Among 10 crystals of four elements, one is wanted with a mean nearest-neighbour distance of 2.237 Å, give or take 0.040 Å. The mean nearest-neighbour distance comes from PET-OMAD-S calculations in UPET, run for one candidate at a time.

To guide the choice, the mean atomic mass is known for all candidates:

| candidate | structure | mean atomic mass (u) |
|---|---|---|
| Cs2CuBiBr6 | P4/mmm | 102 |
| Ti2W2Si3Ge | Pmm2 | 78 |
| YAlInN3 | Cm | 45 |
| AlGaCu10Hg4 | Cmmm | 96 |
| TaMoCN | R3m | 76 |
| AgHgPS3 | Cc | 73 |
| Mg4SnTe4Se | R3m | 81 |
| Al2GaInN4 | P3m1 | 37 |
| Ti4ZnSnN2 | P-6m2 | 50 |
| ScAlGa2N4 | P-42m | 33 |

In earlier results for crystals of four elements, the ones with a higher mean atomic mass mostly had a larger mean nearest-neighbour distance as well. This serves as a guide for the search.

The search starts with Ti2W2Si3Ge, which gives 2.601 Å. To bring the value down, a crystal with a lower mean atomic mass is needed. YAlInN3, with a mean atomic mass of 45 u, gives 2.023 Å. Drawing a straight line through the two latest results, the target should lie near a mean atomic mass of 57 u. The closest remaining candidate is Ti4ZnSnN2 (50 u), which yields 2.265 Å. That matches 2.237 Å within the tolerance, so this crystal is the one sought, found after three runs.